# Screening crystals that contain titanium for a chosen Debye temperature

One at a time, 16 crystals that contain titanium are calculated with LDA in GPAW until one has a Debye temperature of 554.6 K, within 20.0 K. The mean atomic mass of each candidate is already known:

```
candidate	structure	mean atomic mass (u)
TiBeSi	P6_3/mmc	28
Sr2TiSnO6	Fm-3m	44
TiSiC2	P-4m2	25
TiTaMo2	Heusler	105
TiTaRh6	Fm-3m	106
LuTiRu2	Heusler	106
CaTiO3	cubic perovskite	27
TiAlAu	half-Heusler	91
TiTaC2	P4/mmm	63
TiSiSe	P4/nmm	52
TiRhAs	half-Heusler	75
TiTaCN	P4/mmm	64
TiCoBi	half-Heusler	105
TiTaGe2	Amm2	94
TiTaRuW	F-43m	128
TiGaNi2	Heusler	59
```

The choice is guided by earlier results for crystals that contain titanium: where the mean atomic mass is higher, values of Debye temperature are mostly lower. The first candidate is TiTaRuW, with a Debye temperature of 339.7 K. Too low. Moving to a lower mean atomic mass, the next candidate is TiAlAu (91 u), which yields 344.7 K. That is too low, so a crystal with a lower mean atomic mass comes next: TiGaNi2, with 59 u. It gives 397.5 K. The value is too low, so CaTiO3 is tried next for its lower mean atomic mass of 27 u. It gives 794.8 K. The last two results, joined by a straight line, suggest a mean atomic mass of about 46 u. Among the rest, Sr2TiSnO6 (44 u) is nearest. It gives 609.6 K. By a straight line through the last two points, the target lies at a mean atomic mass near 49 u. The closest candidate left, TiSiSe at 52 u, yields 555.1 K. This is the crystal that was looked for, and the search ends.